### Search over strain along [010] under uniaxial stress for a chosen volume per atom of Zn2Cu4SiGeS8 (C2)

This section looks for the strain along [010] under uniaxial stress that gives Zn2Cu4SiGeS8 (C2) a volume per atom of 17.932 Å³, within 0.006 Å³. All runs use PBEsol in VASP 6.6.1. Calculations are available only at 0, +1, +2 and +3 %.

The starting point is 0 %. There the value is 17.894 Å³.

A result that is too low calls for a change of setting. The change is chosen because stretching a crystal usually gives it more volume. +1 % is taken next. It yields 17.933 Å³.

The tolerance is met. The search took two runs in total.

Interpolation between the runs puts exactly 17.932 Å³ at about +0.97 %.